Here the aim was an elastic constant C13 of 42 GPa, within 4 GPa, among 12 crystals that contain aluminium. Each candidate was calculated in turn at the PBE level in VASP.

The volume per atom of each candidate, known from earlier calculations, is listed in the following table.

```json
[
  {"candidate": "Al2TlP3", "structure": "I-4m2", "volume per atom (Å³)": 23.05},
  {"candidate": "ZnAlInSe4", "structure": "I-4", "volume per atom (Å³)": 26.47},
  {"candidate": "Al2GaAs3", "structure": "P3m1", "volume per atom (Å³)": 23.61},
  {"candidate": "Al5AsP4", "structure": "R3m", "volume per atom (Å³)": 21.37},
  {"candidate": "Al3Sb2As", "structure": "I-4m2", "volume per atom (Å³)": 27.92},
  {"candidate": "GaAlN2", "structure": "P-4m2", "volume per atom (Å³)": 11.20},
  {"candidate": "Al3Ga2InP6", "structure": "P31m", "volume per atom (Å³)": 21.67},
  {"candidate": "Al3Mo", "structure": "I4/mmm", "volume per atom (Å³)": 15.18},
  {"candidate": "Al2CoRu", "structure": "P4/mmm", "volume per atom (Å³)": 12.65},
  {"candidate": "YAlN2", "structure": "R-3m", "volume per atom (Å³)": 11.57},
  {"candidate": "Zn2AlNi3", "structure": "P4/mmm", "volume per atom (Å³)": 12.14},
  {"candidate": "Al5GaN6", "structure": "P31m", "volume per atom (Å³)": 10.82}
]
```

For crystals that contain aluminium, earlier results indicate that the elastic constant C13 is mostly lower where the volume per atom is larger. This served as a guide in the search.

For Al5GaN6, the first candidate, the calculated elastic constant C13 is 93 GPa. Being too high, the value calls for a larger volume per atom. For Al3Mo, with 15.18 Å³, the result is 80 GPa. From the last two results, a straight line meets the target at a volume per atom of roughly 27.92 Å³. Among those left, Al3Sb2As is nearest with 27.92 Å³, and its result is 40 GPa. With this result within the tolerance, the crystal meets the target of 42 GPa, and no further candidates were examined.